### Finding the pressure that gives LiF (rock salt) the mean nearest-neighbour distance we want

For LiF (rock salt), we look for the pressure that brings the mean nearest-neighbour distance to 1.8842 Å, within 0.0060 Å. Each run uses PBEsol in VASP. We can only run calculations at 0, 5, 10, 15 and 20 GPa, so those are the settings we have to work with.

Running first at 0 GPa, we get 2.0015 Å. Right now we are too high. Here the physics helps: pressure usually brings the atoms closer together. That points us to 5 GPa, which gives 1.9623 Å. A straight line through the last two runs hits the target at about 15.0 GPa. The nearest setting we can use is 15 GPa, and it gives 1.9056 Å. If we draw a straight line through the last two points, it reaches the target near 18.8 GPa. We run the closest available setting, 20 GPa, and get 1.8837 Å. We now hit 1.8842 Å within the tolerance, which finishes the search after four runs.